To find a crystal with a formation energy of −0.6646 eV/atom, within 0.0300 eV/atom, among 12 crystals of space group I-42m that contain selenium, the candidates are calculated successively with PET-OMat-S in UPET 0.3.1. The volume per atom of each candidate is known from earlier calculations and is listed below.

| candidate | volume per atom (Å³) |
|---|---|
| NbCu3Se4 | 22.269 |
| CoCu2GeSe4 | 22.013 |
| AlInTl2Se4 | 28.730 |
| TiCoCu2Se4 | 21.998 |
| Rb3NbSe4 | 46.942 |
| Mn2GaAgSe4 | 25.607 |
| CaCu2GeSe4 | 24.614 |
| Mg2AlCuSe4 | 24.456 |
| CoCu2SnSe4 | 23.223 |
| Ga2FeSe4 | 24.854 |
| CoCu2PbSe4 | 23.637 |
| Ga2NiSe4 | 24.191 |

Previous results for crystals of space group I-42m that contain selenium indicate that the formation energy is mostly lower where the volume per atom is larger. This relation informs the selection.

Ga2NiSe4 is calculated first and gives −0.4081 eV/atom. Being too high, this value points to a crystal with a larger volume per atom. AlInTl2Se4, with 28.730 Å³, is calculated next and gives −0.6453 eV/atom. This crystal thus satisfies the criterion, and the search ends here.